In this exercise, the formation energy of 14 crystals of space group P2/m is calculated one at a time with SevenNet-0 in SevenNet 0.13.0 until one comes within 0.10 eV/atom of -0.99 eV/atom. For every candidate, the mean atomic mass is already available:

| candidate | mean atomic mass (u) |
|---|---|
| HfNb2VN4 | 58.9 |
| TiW3 | 149.8 |
| TiMo7 | 89.9 |
| Ni3Cu5 | 61.7 |
| EuScMn4P4 | 54.1 |
| In6Co2CuAu3 | 121.8 |
| ZrHf2GeO8 | 54.1 |
| Fe2NiPt3 | 125.9 |
| Co3Cu5 | 61.8 |
| Sn4Pb2Te3Se3 | 125.7 |
| Mg3ZnO4 | 25.3 |
| ScAl2InN4 | 33.7 |
| ZrTi3O8 | 30.2 |
| Sn4TeSeS2 | 93.2 |

The choice is guided by earlier results for crystals of space group P2/m, where a higher formation energy is mostly found together with a higher mean atomic mass. Starting with Ni3Cu5, the result is 0.03 eV/atom. Too high. A lower mean atomic mass is needed, so Mg3ZnO4 (25.3 u) is next, giving -2.39 eV/atom. Too low. A higher mean atomic mass is needed, so EuScMn4P4 (54.1 u) is next, giving -0.77 eV/atom. With the value above the target, ScAl2InN4 is chosen for its lower mean atomic mass of 33.7 u. It yields -0.95 eV/atom. Here the search ends, since this is the crystal we wanted.